# Tuning the mean nearest-neighbour distance of CoB (Pnma) by biaxial strain in the (001) plane

At which biaxial strain in the (001) plane does the mean nearest-neighbour distance of CoB (Pnma) reach 1.9434 Å, within 0.0003 Å? We answer this with LDA calculations in VASP. We can only run the calculations at -1.6, -0.8, 0, +0.8 and +1.6 %.

The search opens with a run at 0 %, which gives 1.9394 Å. The current value is too low. From physics, stretching a crystal usually moves its atoms apart. That points us to +1.6 %, and the run gives 1.9441 Å. Between 0 % and +1.6 % the value crosses the target, so we place the next run at +0.8 %. The result is 1.9434 Å. This is within the tolerance, so the search ends here.